Using GPAW and PBEsol, we search for the share of P replaced by C at which TaWMoP3 (Cm) reaches a lattice parameter b of 3.222 Å within 0.002 Å. Calculations are available only at the following settings: 0, 5.56, 11.11 and 16.67 %.

At 16.67 %, the first result is 3.200 Å.

Since the opening run sat at an end of the available settings and fell short of the target, the search can move in one direction only. The next candidate is 5.56 %, which yields 3.221 Å.

That value lies close enough to the target of 3.222 Å, and the search stops after two runs.